### Finding a crystal with a chosen band gap among crystals that contain aluminium

The search covers 15 crystals that contain aluminium. Its aim is a band gap of 3.46 eV, within 0.10 eV. Each step is one calculation with HSE06 in VASP. The crystal structures had been relaxed beforehand with r2SCAN. The following table lists each candidate with its mean atomic mass.

| candidate | structure | mean atomic mass (u) |
|---|---|---|
| Al3Sb2N | P3m1 | 56.41 |
| Al4InSb4N | R3m | 72.38 |
| AlGa5Sb6 | P3m1 | 92.18 |
| AlIn5As2P4 | P3m1 | 72.90 |
| ScAl3N4 | Pm-3m | 22.74 |
| YSc2AlInN5 | C2/m | 39.07 |
| Al3GaO6 | R-3 | 24.67 |
| Al2CO | I-42d | 20.49 |
| GaAlAs2 | Pmn2_1 | 61.64 |
| LiAlSe2 | R3m | 47.97 |
| La2AlCu3O6 | C2/m | 49.29 |
| Al2Ga3InN6 | R3 | 38.50 |
| Sc2AlN3 | Immm | 26.49 |
| AlB3Sb4 | P-43m | 68.31 |
| AlGa2N3 | Immm | 34.74 |

This search draws on earlier results for crystals that contain aluminium. In those, the band gap was mostly smaller when the mean atomic mass was higher. The next candidate is chosen accordingly.

The calculation for AlGa5Sb6 comes first. Its band gap is 0.88 eV.

This is below the target. The next candidate should have a lower mean atomic mass. The choice is GaAlAs2 (61.64 u), which gives 1.84 eV.

The value is too low. The search moves to a lower mean atomic mass. For YSc2AlInN5, with 39.07 u, the result is 2.15 eV.

The result falls short. Next comes ScAl3N4, with a lower mean atomic mass of 22.74 u. The calculation gives 3.43 eV.

This crystal is the one that was looked for.